For CsI (rock salt), the share of I replaced by Br is sought at which the band gap comes to 3.993 eV (within 0.020 eV). Calculations with PBEsol in GPAW were used for this. The available settings are limited to 0, 25, 50, 75 and 100 %.

At 0 %, a value of 3.910 eV is obtained.

A result that is too low at the edge of the range leaves only one direction open. Accordingly, 50 % was chosen next, giving 4.004 eV.

This meets the target: at 50 %, 4.004 eV is obtained, after two runs in total.